The exercise asked at which thickness of a film with (010) faces the mean nearest-neighbour distance of CdSiN2 (Pna2_1) reached 1.8341 Å, within 0.0020 Å. Calculations with LDA in CP2K were used to answer it. Runs could be carried out only at 6.7, 10, 13.3 and 16.7 Å, so the search was restricted to these settings.

Starting at 10 Å, we found 1.8237 Å. Too low, but one run alone did not reveal which way to move. A run at 6.7 Å followed and gave 1.8037 Å. The result had moved away from the target, so 13.3 Å, on the opposite side, was tried next, with 1.8329 Å as the result. This was within the tolerance of the target, and the search ended after three runs.